The question here is at which biaxial strain in the (0001) plane the volume per atom of In2S3 (R-3m) reaches 21.783 Å³, to within 0.030 Å³. We answer it with PET-OMat-S+D3(BJ) calculations in UPET 0.3.1. Only a fixed set of settings is available for the runs, namely -1.5, -0.75, 0, +0.75 and +1.5 %.

A first run at +1.5 % returns 22.438 Å³. The result so far is too high. Since stretching a crystal usually gives it more volume, the next setting should lie on the side that corrects this, so we ran +0.75 %, which gave 22.262 Å³.

A linear estimate from the last two runs puts the target at roughly -1.29 %. The nearest setting available is -1.5 %, and the run there yields 21.785 Å³. The value is within the tolerance, which completes the search after three runs.